**Matching a required effective hole mass within crystals that contain magnesium**

I ask which of 8 crystals that contain magnesium has an effective hole mass of 0.35 mₑ, within 0.01 mₑ, and calculate the effective hole mass for one candidate at a time with PW91 in GPAW. For each candidate, the table gives its minimum direct gap from earlier calculations.

| candidate | minimum direct gap (eV) |
|---|---|
| MgSnN2 (I-42d) | 1.01 |
| MgSe (wurtzite) | 2.57 |
| MgO (wurtzite) | 3.47 |
| MgTe (wurtzite) | 2.40 |
| Mg4TeSeS2 (P3m1) | 1.43 |
| BaMgS2 (R-3m) | 2.58 |
| MgCdSeS (R3m) | 1.59 |
| MgSe (rock salt) | 2.44 |

I choose candidates with the help of earlier results for crystals that contain magnesium: in these, the minimum direct gap and the effective hole mass mostly rise together, so a larger minimum direct gap points to a larger effective hole mass. Beginning with MgSe (wurtzite), I get 0.51 mₑ. To bring the value down I take MgCdSeS, whose minimum direct gap of 1.59 eV is smaller. It yields 0.41 mₑ. Too high. I therefore pick Mg4TeSeS2, whose minimum direct gap is smaller at 1.43 eV, and obtain 0.49 mₑ. This goes against the rule: Mg4TeSeS2 lies further from the target than before. So minimum direct gap alone does not settle the matter, and I continue. Since the result lies above the target, I choose a candidate with a smaller minimum direct gap. It is MgSnN2 (1.01 eV), and the result is 0.36 mₑ. So this is the crystal the search was meant to find.